# A target longitudinal speed of sound among crystals of space group Pm-3m that contain sulfur

Among 10 crystals of space group Pm-3m that contain sulfur, we look for a longitudinal speed of sound of 5.1 km/s with a tolerance of 0.1 km/s. The longitudinal speed of sound of each candidate is calculated with PBE in Quantum ESPRESSO, one at a time. From earlier calculations, the mean nearest-neighbour distance of every candidate is already known:

```
candidate,mean nearest-neighbour distance (Å)
La4PS3,2.96
Sr4SeS3,3.06
Rb8SeS3,3.41
Sc4SN3,2.35
Ba3MgS4,3.13
La4P3S,3.00
Pb4Se3S,3.08
Sr4Se3S,3.12
Sn4Se3S,3.00
Pb4SeS3,3.03
```

To decide which candidate to try, we use what is known about crystals of space group Pm-3m that contain sulfur. Earlier results show that those with a larger mean nearest-neighbour distance mostly have a lower longitudinal speed of sound.

Candidate 1 is Pb4Se3S, with a calculated longitudinal speed of sound of 3.3 km/s. The result is below the target. The next choice is a crystal with a smaller mean nearest-neighbour distance: La4PS3, at 2.96 Å. It gives 5.0 km/s. The value is within the tolerance. This crystal is therefore the one sought, and the search ends after two runs.